Search over share of Sr replaced by Mg for SrO (rock salt). Goal: transverse speed of sound = 3.733 km/s within 0.070 km/s. Runs: PBE+D3(BJ), VASP. Runs are available only at 0, 25, 50 and 75 %.

The first calculation, at 50 %, gives 4.148 km/s. Value too high. Probe at 0 % to find the direction: 3.428 km/s.

A line through the last two results gives about 21 %. Nearest setting is 25 %, result 3.726 km/s. This is within the tolerance around the target of 3.733 km/s, so the search ends here after three runs.